## Finding the share of W replaced by Mo that gives WO3 (P6/mmm) its wanted formation energy

Calculations with r2SCAN in the unnamed plane-wave code tell us at which share of W replaced by Mo the formation energy of WO3 (P6/mmm) equals −2.05 eV/atom within 0.02 eV/atom. The available runs use 0, 33.3, 66.7 and 100 %, and nothing lies in between.

At 0 %, the first calculation yields −2.27 eV/atom. The search starts at the end of the available range, but the value there is too low. As a result, every remaining candidate lies on one side, and 33.3 % comes next. It yields −2.16 eV/atom. A linear estimate from the last two runs puts the target near 67 %. We run the nearest available setting, 66.7 %, and obtain −2.06 eV/atom. That is close enough to the target of −2.05 eV/atom, and the search ends here.

We now gather the runs described so far into one table, keeping the order in which they are carried out.

```
share replaced (%),formation energy (eV/atom)
0,-2.27
33.3,-2.16
66.7,-2.06
```